## Finding a target density among crystals that contain chlorine

Which of 10 crystals that contain chlorine has a density of 3.476 g/cm³, within 0.040 g/cm³? We calculate the density with PBEsol in ABINIT, one candidate at a time. The table below lists the mean atomic mass of each candidate, which is already known:

| candidate | structure | mean atomic mass (u) |
|---|---|---|
| Ca3NCl3 | Pm-3m | 34.37 |
| Ca3AsCl3 | Pm-3m | 43.07 |
| LiClO3 | Pnma | 18.08 |
| Ca3PCl3 | Pm-3m | 36.79 |
| Sc3Si2Cl | P-3m1 | 37.75 |
| KClO3 | P2_1/m | 24.51 |
| LuCuNCl | P3m1 | 71.99 |
| CsRbAl2Cl6 | F-43m | 48.50 |
| Ca3BiCl3 | Pm-3m | 62.22 |
| Cs2ZrCl6 | Fm-3m | 63.30 |

Earlier results for crystals that contain chlorine show that those with a higher mean atomic mass mostly have a higher density, and this guides the choice of the next candidate.

The first candidate, Ca3PCl3, gives 2.410 g/cm³.

A higher mean atomic mass should raise the value, so we try CsRbAl2Cl6 (48.50 u) and find 2.939 g/cm³.

Joining the last two results by a straight line, we expect the target at a mean atomic mass of about 60.39 u. Ca3BiCl3, at 62.22 u, lies nearest and gives 3.459 g/cm³.

This crystal is therefore the one the search looks for.